### Target maximum zone-centre phonon frequency without LO shift of Si (I4_1/amd): search over strain along [110] under uniaxial stress

At which strain along [110] under uniaxial stress does the maximum zone-centre phonon frequency without LO shift of Si (I4_1/amd) reach 340.9 cm⁻¹, within 1.0 cm⁻¹? Calculations with PBEsol in GPAW answer this. Runs are possible only at the following settings: 0, +1.5, +3 and +4.5 %.

The first run, at +1.5 %, gives 328.8 cm⁻¹. The result lies below the target, and a single run gives no direction. The run at +4.5 % gives 311.3 cm⁻¹. Taking the last two runs as a straight line, the target falls at about -0.6 %. The closest setting available, 0 %, yields 340.7 cm⁻¹. This is within the tolerance. The search is complete after three runs.